A crystal with a set minimum direct gap among crystals of space group C2/m

Looking among 9 crystals of space group C2/m for a minimum direct gap of 1.371 eV within 0.100 eV. Minimum direct gap is calculated for one candidate at a time, with TPSS in VASP. Structures were relaxed beforehand with PBE+D3(BJ).

Each candidate with its known mean atomic mass:

| candidate | mean atomic mass (u) |
|---|---|
| CdPTe3 | 105 |
| SnSeS | 77 |
| WSeS | 98 |
| AlCl3 | 33 |
| Mg2SnBr6 | 72 |
| WMoS4 | 68 |
| BiSbS3 | 85 |
| InSbS3 | 67 |
| ZrHf2S6 | 71 |

Among crystals of space group C2/m, a higher mean atomic mass has mostly gone with a smaller minimum direct gap in earlier results. The choice follows this. Run 1 is CdPTe3, with minimum direct gap at 0.620 eV. That is too low, so the next candidate has a lower mean atomic mass: WSeS, with 98 u. It gives 1.412 eV. This crystal meets the target of 1.371 eV within tolerance. Search ends.